## Tuning the minimum direct gap of HfNF (half-Heusler) by thickness of a film with (110) faces

At what thickness of a film with (110) faces does the minimum direct gap of HfNF (half-Heusler) come to 3.434 eV, within 0.002 eV? Calculations with PBEsol in VASP will settle this. The calculations are limited to a fixed set of settings, namely 5.4, 9.1, 12.7 and 16.3 Å, and no values in between are available.

Starting at 9.1 Å, we find 3.360 eV. The value is below the target. With a single point the direction is not yet known, so a second run follows at 5.4 Å. It gives 2.889 eV.

We moved further from the target with that step. At 12.7 Å, on the opposite side, the result is 3.433 eV. That meets the tolerance, and we can stop after three runs.